**Screening chlorine-doped crystals for a target change in volume per atom**

Which of 8 chlorine-doped crystals has a change in volume per atom of 3.660 %, within 0.200 %? The change in volume per atom is calculated for one candidate at a time, with r2SCAN in VASP 6.6.1. For each candidate, earlier calculations provide the distance to the site's neighbours. These values are given in the table.

```
candidate  crystal structure                      defect  mean distance to neighbours (Å)
Al2GaF9                 Cmmm  Cl-doped, cell of 24 atoms                            2.178
MnO                     R-3m  Cl-doped, cell of 28 atoms                            2.489
Hf4CN2                 I-4m2  Cl-doped, cell of 35 atoms                            2.488
Zn2TeSe                P-4m2  Cl-doped, cell of 32 atoms                            2.663
Te5Se                     C2  Cl-doped, cell of 36 atoms                            2.822
HgTe             zinc blende  Cl-doped, cell of 32 atoms                            3.021
Ge3C2S2                   P3  Cl-doped, cell of 28 atoms                            2.583
MgTe                     R3m  Cl-doped, cell of 24 atoms                            2.691
```

Among chlorine-doped crystals, a larger distance to the site's neighbours mostly goes with a smaller change in volume per atom. This follows from earlier results and guides the search.

For Cl-doped Zn2TeSe, the first candidate, the calculated change in volume per atom is 1.268 %.

This is under the target. Next is Cl-doped Hf4CN2, with a smaller distance to the site's neighbours of 2.488 Å. The result is 2.705 %.

Since the value is too low, we move to a smaller distance to the site's neighbours. The candidate is Cl-doped Al2GaF9 (2.178 Å), which gives 4.498 %.

The screening stops here with no hit. By the guiding rule and the data so far, the distance to the site's neighbours of the wanted crystal should lie between 2.178 Å and 2.488 Å. Among the untried candidates, none has a distance to the site's neighbours in this window. The closest value came from Cl-doped Al2GaF9: 4.498 %.